At which strain along [11-20] under uniaxial stress does the density of HfBe2 (P6/mmm) reach 8.33 g/cm³, within 0.01 g/cm³? We answer this with HSE06 calculations in VASP. Runs can be performed at 0, +0.75, +1.5 and +2.25 %, but not at any intermediate setting.

Our first run is at 0 % and gives 8.37 g/cm³. Given that stretching a crystal usually lowers its density, we step from a result that is too high to +1.5 %. There we find 8.29 g/cm³. Fitting a straight line to the last two runs gives about +0.75 %. Running at +0.75 %, the nearest setting, yields 8.33 g/cm³. This matches the target of 8.33 g/cm³ within the tolerance, so the search ends.

Here is the full list of runs, in the same order as they were made.

<table>
<tr><th>strain (%)</th><th>density (g/cm³)</th></tr>
<tr><td>0</td><td>8.37</td></tr>
<tr><td>1.5</td><td>8.29</td></tr>
<tr><td>0.75</td><td>8.33</td></tr>
</table>